Target: a minimum direct gap of 0.405 eV within 0.100 eV, among 13 crystals that contain barium. Each candidate was calculated individually with MS2 using GPAW. The structures used in these calculations had previously been relaxed with PBE. The following table lists the known mean atomic mass of each candidate.

```
candidate  structure  mean atomic mass (u)
BaCd2P2        P-3m1                 84.82
BaSrTeO       P4/mmm                 92.14
Ba2HfTiO6     P4/mmm                 59.70
BaCaHf2O6       Imm2                 63.04
Ba2TiSnO6      Fm-3m                 53.72
BaTiO3          Amm2                 46.64
Ba2TiPbO6       Amm2                 62.57
Ba2CaWO6        I4/m                 59.46
Ba2TiSnO6       Amm2                 53.72
BaCu2PBr        I4mm                 75.06
BaSrSeO       P4/mmm                 79.98
BaNaIn3P4      P-43m                 69.85
BaCd2As2       P-3m1                102.40
```

Among crystals that contain barium, a higher mean atomic mass has mostly gone with a smaller minimum direct gap in earlier results, and the selection was made accordingly.

Starting with Ba2TiSnO6 (Fm-3m), the minimum direct gap comes out as 3.108 eV. Too high. Moving to a higher mean atomic mass, the next candidate is BaSrTeO (92.14 u), which yields 1.466 eV. The value lies above the target. BaCd2As2, whose mean atomic mass is higher at 102.40 u, was calculated next and gives 0.363 eV. The result matches the target of 0.405 eV within the tolerance, so this is the crystal sought.